Our question: at what shear strain between [001] and [010] does the mean nearest-neighbour distance of Zn3Ni3Ge2 (Pmm2) reach 2.478 Å, within 0.001 Å? We answer it with PBEsol calculations in VASP 6.6.1. The answer must come from the settings we can actually run. Those are 0, +1.12, +2.25 and +3.38 %, and only those.

The first run is at 0 %. It gives 2.487 Å.
The first run sat at the edge of the available settings. Its result was too high, so every remaining candidate lies on one side. We try +1.12 % and get 2.484 Å.
Fit a straight line to the last two points. The target falls at roughly +3.4 %. So we run at +3.38 %, the nearest setting. We get 2.478 Å.
The result lies within the tolerance. The search is over after three runs.